To identify which of 9 films with (0001) faces reaches a net spin moment per atom of 2.44 μB, within 0.03 μB, the candidates are calculated in turn with r2SCAN in the unnamed code. Structures relaxed previously with PBEsol were used for these calculations. The table below lists the density of states near the Fermi level of the candidates as known from earlier calculations.

```
candidate        crystal structure                    film  DOS within 0.2 eV of the Fermi level (states/eV per atom)
Fe6SiSn(0001)                    –  8 Å, Si at the surface                                                       0.86
Fe3Sn(0001)               P6_3/mmc                   4.3 Å                                                       0.80
Mn3Sn(0001)               P6_3/mmc                   6.4 Å                                                       0.89
Mn3Ni3Sn2(0001)                  –  8 Å, Ni at the surface                                                       0.54
Mn3Fe3Sn2(0001)                  –  8 Å, Fe at the surface                                                       0.99
Fe6GeSn(0001)                    –  8 Å, Ge at the surface                                                       0.86
GaFe6Sn(0001)                    –  8 Å, Ga at the surface                                                       0.77
Fe2O3(0001)                   R-3c                   4.4 Å                                                       0.47
Ti3Mn3Sn2(0001)                  –  8 Å, Ti at the surface                                                       0.80
```

It is known from earlier results for films with (0001) faces that the net spin moment per atom is mostly larger when the density of states near the Fermi level is higher. The search is directed accordingly.

As the first candidate, Mn3Ni3Sn2(0001) is calculated, and its net spin moment per atom comes out as 1.41 μB.

As the value is too low, Mn3Sn(0001) is calculated next, its density of states near the Fermi level being higher at 0.89 states/eV per atom. The result is 2.45 μB.

This crystal is therefore the one sought, and the search is ended.